**Selecting among crystals that contain cadmium by formation energy**

The aim was to identify which of 10 crystals that contain cadmium had a formation energy of −0.70 eV/atom within 0.04 eV/atom. Candidates were calculated one after the other with PBE+D3(BJ) in Quantum ESPRESSO. The previously known mean atomic mass of the candidates is tabulated below.

| candidate | structure | mean atomic mass (u) |
|---|---|---|
| CdSnBr6 | R3 | 88.8 |
| CdHg3I8 | Pmm2 | 144.1 |
| CdAu2GeO4 | P-3m1 | 80.4 |
| CdHgSeS | R3m | 106.0 |
| In2CdSiO6 | P-6m2 | 46.6 |
| CdHgBr4 | P-4m2 | 105.4 |
| CdI2 | P-3m1 | 122.1 |
| CdHgI4 | P-4m2 | 136.8 |
| CdHgCl4 | P-4m2 | 75.8 |
| Ca3CdF8 | Pm-3m | 32.1 |

Candidates were chosen according to earlier findings for crystals that contain cadmium, in which a higher mean atomic mass mostly accompanied a higher formation energy.

The first candidate was CdHg3I8, with a calculated formation energy of −0.63 eV/atom. The value lay above the target, and the search moved to a lower mean atomic mass. The candidate CdHgI4, with a mean atomic mass of 136.8 u, gave −0.70 eV/atom. The search among crystals ended here, as this candidate matched the target within the tolerance.